# Searching crystals that contain tellurium for a given density

I look for a density of 5.57 g/cm³, within 0.10 g/cm³, among 15 crystals that contain tellurium. The calculations are done with PET-OMat-S in UPET, one crystal at a time. I already know the mean atomic mass of all candidates. Here it is:

| candidate | structure | mean atomic mass (u) |
|---|---|---|
| Zn2CdHgTe2Se2 | Pc | 107.1 |
| Cd4SnTe5 | R-3m | 120.6 |
| MgZn4Te2Se3 | R3m | 77.8 |
| Be5CdTe6 | P31m | 76.9 |
| ZnTe | P6_422 | 96.5 |
| RbSrLaTeO6 | F-43m | 53.6 |
| ZnHg2Te3 | I2_12_12_1 | 141.6 |
| Sn2TeSe | R-3m | 111.0 |
| Cd5TeSe4 | I-4m2 | 100.6 |
| ZnPb2TeSe2 | Immm | 127.6 |
| GePbTeSe | P4/mmm | 121.6 |
| Mg3Zn2Cd3Te8 | Pm | 97.6 |
| CuGeTeSe | P4/mmm | 85.7 |
| Pb6Te3Se2S | Pmm2 | 151.3 |
| VCrTe3 | R-3 | 97.1 |

For crystals that contain tellurium, I know from earlier results that the density mostly rises with the mean atomic mass. Where I need a higher density, I pick a candidate whose mean atomic mass is higher. I start with Pb6Te3Se2S, whose density comes out at 7.75 g/cm³. Too high, then. I move to ZnTe, whose mean atomic mass is lower at 96.5 u, and get 6.03 g/cm³. Drawing a straight line through the two latest points, I expect the target at a mean atomic mass of about 81.8 u. I take CuGeTeSe, at 85.7 u, the nearest one left, and obtain 6.60 g/cm³. With CuGeTeSe the value went the wrong way, contrary to the rule of thumb. Clearly the mean atomic mass does not decide everything, and the search continues. Since the value lies above the target, I choose a crystal with a lower mean atomic mass. This is RbSrLaTeO6 (53.6 u), which gives 5.55 g/cm³. That meets the target 5.57 g/cm³ within the tolerance, so the search ends with this crystal.